The aim is to find the biaxial strain in the (001) plane at which the mean nearest-neighbour distance of Zr2HfGeO8 (I-4) reaches 1.9508 Å, within 0.0009 Å. Calculations with MACE-MPA-0 in MACE are used to answer this. Runs can be performed at -1, -0.5, 0, +0.5 and +1 %, and at no settings in between.

A first calculation at 0 % returns 1.9552 Å. At this point the result is too high. It is known that stretching a crystal usually moves its atoms apart. This points the search toward -1 %, where the value is 1.9464 Å.

From the last two runs, a linear estimate puts the target at about -0.50 %. The closest setting available is -0.5 %, and there the result is 1.9507 Å. This meets the target of 1.9508 Å within the tolerance, so the search stops after three runs.

The table below lists all runs described above, in the order in which they were made.

```json
[
  {"strain (%)": 0, "mean nearest-neighbour distance (Å)": 1.9552},
  {"strain (%)": -1, "mean nearest-neighbour distance (Å)": 1.9464},
  {"strain (%)": -0.5, "mean nearest-neighbour distance (Å)": 1.9507}
]
```